### Search among crystals of three elements for a specified longitudinal speed of sound

Which of 14 crystals of three elements has a longitudinal speed of sound of 4.32 km/s, within 0.20 km/s, was determined by calculating the longitudinal speed of sound of the candidates one by one with MACE-MPA-0 in MACE. For each candidate, the mean nearest-neighbour distance obtained in earlier calculations is summarized in the table below.

```
candidate     structure  mean nearest-neighbour distance (Å)
K6BiAs           P4/mmm                               3.6127
Fe2CoPd            P3m1                               2.5492
NbReW              Cmmm                               2.7135
NbSi3C4            P3m1                               1.9334
ZrW5N6             C2/m                               2.0991
In2TeSe          Pmn2_1                               2.7386
AlSb3P4            Pmm2                               2.5420
CdIrO3             Cmcm                               2.0891
HfIrAs     half-Heusler                               2.6536
Na2AgSn        P6_3/mmc                               3.0525
Li2CS3         P6_3/mcm                               2.0214
Ge4Se3S           Pm-3m                               2.8081
NbAlFe2         Heusler                               2.5658
Mn6CoMo           P-6m2                               2.4255
```

The choice of the next candidate was based on earlier results for crystals of three elements, according to which a larger mean nearest-neighbour distance is mostly accompanied by a lower longitudinal speed of sound.

For NbAlFe2, the first candidate, the longitudinal speed of sound was calculated as 7.37 km/s. A crystal with a larger mean nearest-neighbour distance was required, since the result was too high. For K6BiAs, with 3.6127 Å, the calculation yielded 2.67 km/s. A straight line through the last two results put the target at a mean nearest-neighbour distance of about 3.2452 Å. Of the candidates left, Na2AgSn came nearest, at 3.0525 Å, and gave 3.21 km/s. As the value was too low, In2TeSe was taken next because of its smaller mean nearest-neighbour distance of 2.7386 Å. A value of 2.36 km/s was obtained. The result for In2TeSe moved away from the target, contrary to the rule of thumb, which indicates that the mean nearest-neighbour distance is not the only factor. The search was nevertheless continued. A crystal with a smaller mean nearest-neighbour distance was required, since the result was too low. For HfIrAs, with 2.6536 Å, the calculation yielded 4.49 km/s. Agreement within the tolerance was thereby obtained, and the search among the crystals was ended after five runs.